We look among 13 films that contain sulfur for one with an electron affinity of 3.271 eV, within 0.060 eV. The electron affinity is calculated with HSEsol in VASP 6.6.1, one candidate after another. The geometries entering these calculations come from an earlier relaxation with PBE. We begin from the band gap of the candidates, taken from earlier calculations and given in the table that follows.

```
candidate	crystal structure	film	band gap (eV)
SnPb4SeS4(100)	I4mm	4.3 Å	2.22
Rh2S3(0001)	R-3c	10.6 Å	1.04
Sn2SeS(11-20)	R-3m	8.4 Å	1.40
Cu2SnS3(010)	Cc	5.8 Å	0.87
Li4SiGeS6(010)	Cm	11.8 Å	3.47
CuBiSCl2(100)	Cmcm	8.0 Å	1.97
In2TeS(100)	Pmn2_1	8.5 Å	1.82
Sn2Pb3Se3S2(11-20)	R-3m	8.6 Å	1.55
Cu6Ag2SO3(0001)	–	12 Å, S at the surface	2.14
AuPS4(100)	I-4	16.4 Å	0.86
SnPb2SeS2(11-20)	P3m1	6.4 Å	0.89
Zn3Se2S(10-10)	P6_3mc	10.3 Å	2.71
Si5S2O8(001)	–	9 Å, S at the surface	4.07
```

The search is guided by a trend seen in earlier results for films that contain sulfur, namely that those with a larger band gap mostly have a smaller electron affinity.

1. We begin with CuBiSCl2(100), whose electron affinity comes out at 4.390 eV.
2. We are above the target, so a crystal with a larger band gap comes next. For Li4SiGeS6(010), with 3.47 eV, the value is 3.282 eV.

This is close enough to the target of 3.271 eV, so this is the crystal we set out to find.